# Determination of the pressure that yields a target lattice parameter c in Al3Tl3SbAs2P3 (P31m)

For Al3Tl3SbAs2P3 (P31m), the pressure is sought at which the lattice parameter c comes to 6.8372 Å, with a tolerance of 0.0100 Å. The runs are PBEsol calculations performed in GPAW. Runs can be performed at 0, 2, 4 and 8 GPa and at no other settings.

The first run, at 8 GPa, gives 6.6216 Å. The current value is too low. It is known that pressure usually shortens the lattice parameters. The search therefore moves to 2 GPa, which yields 6.7717 Å. The straight line through the two most recent results meets the target at roughly −0.6 GPa. At 0 GPa, the nearest setting that can be used, the calculation gives 6.8369 Å. Since this is within the tolerance, the search terminates here, having required three runs.

For reference, the runs described above are tabulated below in the sequence in which they were carried out.

```
pressure (GPa)   c (Å)
8               6.6216
2               6.7717
0               6.8369
```